The question is which of 10 magnesium-doped crystals reaches a change in volume per atom of 1.75 % within 0.10 %. Calculations with r2SCAN+rVV10 in the unnamed plane-wave code address one candidate at a time. Earlier calculations give the following values of distance to the site's neighbours for the candidates.

| candidate | crystal structure | defect | mean distance to neighbours (Å) |
|---|---|---|---|
| ZrAg5 | P4/mmm | Mg-doped, cell of 24 atoms | 2.98 |
| PbSe | rock salt | Mg-doped, cell of 32 atoms | 2.88 |
| PbTiO3 | P4mm | Mg-doped, cell of 40 atoms | 2.03 |
| GaInTe2 | I4/mcm | Mg-doped, cell of 32 atoms | 2.79 |
| Ge2Sb2Te5 | P-3m1 | Mg-doped, cell of 36 atoms | 2.84 |
| HgSe | P3_221 | Mg-doped, cell of 24 atoms | 2.58 |
| CsLiMoO4 | F-43m | Mg-doped, cell of 28 atoms | 1.90 |
| Si5Sn | P3m1 | Mg-doped, cell of 24 atoms | 2.62 |
| InAg6Sn | Pmm2 | Mg-doped, cell of 32 atoms | 2.98 |
| Ga2In6As7P | Pm | Mg-doped, cell of 32 atoms | 2.57 |

Guide for the choice: in earlier results on magnesium-doped crystals, those with a larger distance to the site's neighbours mostly had a smaller change in volume per atom.

First candidate: Mg-doped Ga2In6As7P. Its change in volume per atom is 0.91 %.

The value is too low. Mg-doped PbTiO3, with a smaller distance to the site's neighbours of 2.03 Å, comes next and gives 1.72 %.

This crystal satisfies the search for 1.75 %. Total: two runs.